Which of 12 crystals that contain antimony has an elastic constant C44 of 53.21 GPa, within 2.00 GPa? We calculate the elastic constant C44 one candidate at a time with SevenNet-0 in SevenNet.

Known values of the volume per atom, from earlier calculations, are as follows:

| candidate | structure | volume per atom (Å³) |
|---|---|---|
| AlIn2SbAs2 | P3m1 | 29.6 |
| Ga5SbP4 | I-4m2 | 22.2 |
| SrZrNi2Sb2 | R3m | 23.3 |
| B6Sb5As | P3m1 | 17.6 |
| CaSb2O6 | Fm-3m | 13.6 |
| Cu5Au3Sb8 | P-3m1 | 21.3 |
| TiCrCo2Sb2 | R3m | 17.1 |
| NiSnSb2 | R3m | 28.8 |
| W3Sb7 | Im-3m | 22.4 |
| Ti6GaBSb | P-6 | 16.1 |
| GaB3Sb2As2 | P3m1 | 18.0 |
| NaSbSe2 | R-3m | 26.6 |

Candidates are chosen using a trend seen in earlier results for crystals that contain antimony. Those with a larger volume per atom mostly show a lower elastic constant C44.

The calculation for TiCrCo2Sb2, the first candidate, yields an elastic constant C44 of 37.24 GPa.

To raise the value, the next candidate has a smaller volume per atom. This is CaSb2O6 at 13.6 Å³, giving 77.53 GPa.

A linear estimate from the last two results gives a volume per atom of about 15.7 Å³. The closest remaining candidate is Ti6GaBSb, at 16.1 Å³, which yields 54.30 GPa.

This crystal falls within the tolerance and is therefore the match. The search took three runs.